Volume per atom of ZnS (wurtzite) as a function of strain along [11-20] under uniaxial stress

For ZnS (wurtzite), the strain along [11-20] under uniaxial stress is to be found at which the volume per atom equals 18.682 Å³ to within 0.007 Å³. The question is answered by calculations with LDA, using SIESTA 5.4.2. No settings other than 0, +0.8, +1.6 and +2.4 % were considered in the calculations.

First, a run at 0 % is performed, giving 18.582 Å³. The next run used +0.8 %, which gave 18.630 Å³. This setting was chosen on the side indicated by physics, since stretching a crystal usually gives it more volume and the preceding value was too low. A linear estimate through the last two results gives about +1.67 %. The closest available setting, +1.6 %, is used next and yields 18.678 Å³. The deviation from the target is within the tolerance. The search was therefore closed.

The following table lists every run described above, in the order of execution.

| strain (%) | volume per atom (Å³) |
|---|---|
| 0 | 18.582 |
| 0.8 | 18.630 |
| 1.6 | 18.678 |